### Finding a target minimum direct gap among films with (100) faces

Our goal is a minimum direct gap of 1.65 eV, within 0.04 eV, among 13 films with (100) faces. We run PBE in GPAW on one candidate at a time.

We start from the mean nearest-neighbour distance of each candidate, which earlier calculations provide. The table shows the values.

| candidate | crystal structure | film | mean nearest-neighbour distance (Å) |
|---|---|---|---|
| PbSbBrO2(100) | I4mm | 7.9 Å | 2.3304 |
| Li3PSe4(100) | I-42m | 14.9 Å | 2.3400 |
| GaTlTeSe(100) | P4/mbm | 8.5 Å | 2.7173 |
| NaAuO2(100) | C2/m | 8.9 Å | 2.1439 |
| Si2GeN4(100) | P2_1/m | 13.5 Å | 1.7484 |
| SnPbSe2(100) | P4/nmm | 8.7 Å | 2.8362 |
| ScAlN2(100) | C2/m | 6.6 Å | 2.0938 |
| AlGaS3(100) | C2/m | 15.1 Å | 2.3322 |
| SiO2(100) | C222_1 | 8.8 Å | 1.6133 |
| Bi2Se3(100) | Pnma | 11.7 Å | 2.7765 |
| Al4GaAs5(100) | Imm2 | 8.1 Å | 2.4616 |
| CdBiS2Br(100) | C2/m | 13.2 Å | 2.6090 |
| Cd2SnTe3(100) | I4/mmm | 4.4 Å | 2.8561 |

The choice is guided by what earlier results show for films with (100) faces: where the mean nearest-neighbour distance is larger, the minimum direct gap is mostly smaller.

1. We start with NaAuO2(100), which gives 1.32 eV.
2. That is too low, so we move to a crystal with a smaller mean nearest-neighbour distance: Si2GeN4(100), at 1.7484 Å. It gives 1.62 eV.

This crystal meets the target of 1.65 eV within the tolerance, so we stop after two runs.